**Finding the biaxial strain in the (110) plane that gives Li2O (antifluorite) a chosen band gap**

This section looks for the biaxial strain in the (110) plane that gives Li2O (antifluorite) a band gap of 6.56 eV, allowing a tolerance of 0.01 eV. The calculations were carried out with HSE06+D3(BJ) in VASP. Prior to the calculations reported here, each structure was relaxed with PBEsol. Because the available runs cover just 0, +1.2, +2.4 and +3.6 %, the question can only be answered to the resolution of these settings.

At 0 %, the first calculation gives 6.64 eV. The first run used the setting at one end of the available range, and the value it gave was too high. This meant that only the settings on one side of it were left to try, so the next run used +2.4 %, which gave 6.48 eV.

A linear estimate based on the last two runs gives about +1.2 %. The nearest available setting is +1.2 %, and there the result is 6.56 eV. This lies close enough to the target of 6.56 eV, and the search was therefore stopped after three runs.